# Target maximum zone-centre phonon frequency without LO shift among crystals that contain potassium

The search covers 12 crystals that contain potassium, with a target maximum zone-centre phonon frequency without LO shift of 498.11 cm⁻¹ and a tolerance of 20.00 cm⁻¹. The maximum zone-centre phonon frequency without LO shift of one candidate at a time is calculated with PET-MAD-S 1.6 in UPET.

Previously calculated values of volume per atom are as follows.

```json
[
  {"candidate": "K2AgF4", "structure": "I4/mmm", "volume per atom (Å³)": 17.498},
  {"candidate": "K4SnS4", "structure": "P-43m", "volume per atom (Å³)": 30.402},
  {"candidate": "KLi2BN2", "structure": "I4/mmm", "volume per atom (Å³)": 11.643},
  {"candidate": "KInCuS3", "structure": "Imm2", "volume per atom (Å³)": 21.467},
  {"candidate": "K2CdCl2F2", "structure": "I4/mmm", "volume per atom (Å³)": 26.055},
  {"candidate": "KClF4", "structure": "I4/mcm", "volume per atom (Å³)": 16.731},
  {"candidate": "K2PtSi2", "structure": "P-3m1", "volume per atom (Å³)": 37.698},
  {"candidate": "K2AgSbS4", "structure": "Fddd", "volume per atom (Å³)": 28.773},
  {"candidate": "K2InAs", "structure": "P6_3/mmc", "volume per atom (Å³)": 32.121},
  {"candidate": "K6NCl3", "structure": "Fm-3m", "volume per atom (Å³)": 35.418},
  {"candidate": "CsKCa2As2", "structure": "Pmmm", "volume per atom (Å³)": 38.343},
  {"candidate": "KHBr2", "structure": "I4/mcm", "volume per atom (Å³)": 27.706}
]
```

As a guide, earlier data on crystals that contain potassium show that the maximum zone-centre phonon frequency without LO shift is mostly lower for those whose volume per atom is larger.

The search starts with K2AgSbS4, which gives 385.44 cm⁻¹.

The result is too low. The next candidate, K2CdCl2F2, has a smaller volume per atom (26.055 Å³) and gives 427.88 cm⁻¹.

The linear estimate from the last two results is a volume per atom of about 21.557 Å³. KInCuS3, with 21.467 Å³, is the nearest remaining candidate. Its result is 361.02 cm⁻¹.

With KInCuS3, the result moved away from the target instead of toward it. The volume per atom evidently does not account for everything, and the search continues. Since the value falls short of the target, a crystal with a smaller volume per atom is chosen next. This is K2AgF4, at 17.498 Å³, which gives 495.03 cm⁻¹.

The search ends here, since this crystal meets the target within the tolerance.